This part records a search among 10 crystals that contain lead for a maximum zone-centre phonon frequency without LO shift of 155.2 cm⁻¹, within 30.0 cm⁻¹. Each candidate was calculated on its own with PBEsol in the unnamed code. The table below lists the volume per atom of each candidate, taken from earlier calculations.

\begin{tabular}{lrr}
\hline
candidate & structure & volume per atom (Å³) \\
\hline
CaTi2PbO6 & P4mm & 12.08 \\
BaHf2PbO6 & Imm2 & 14.28 \\
La2Al3Pb & Pmm2 & 25.68 \\
Tl2Pb3O5F2 & I4/mmm & 16.74 \\
Ba2TiPbO6 & Amm2 & 14.39 \\
GePb4 & R-3m & 37.27 \\
K2PbO3 & Cmcm & 18.68 \\
MgTi2PbO6 & Pmm2 & 12.67 \\
In2Pb3O6 & I4/mmm & 15.86 \\
HgPb2Te2Se & I4/mmm & 30.47 \\
\hline
\end{tabular}

In my earlier results for crystals that contain lead, those with a larger volume per atom mostly have a lower maximum zone-centre phonon frequency without LO shift. I used this to guide the choice, but only within crystals that contain lead. I calculated CaTi2PbO6 first. The result was 833.8 cm⁻¹. Too high. I picked GePb4 next, with a larger volume per atom of 37.27 Å³, and obtained 161.3 cm⁻¹. With this result within the tolerance, the search is over after two runs, and this is the crystal I was after.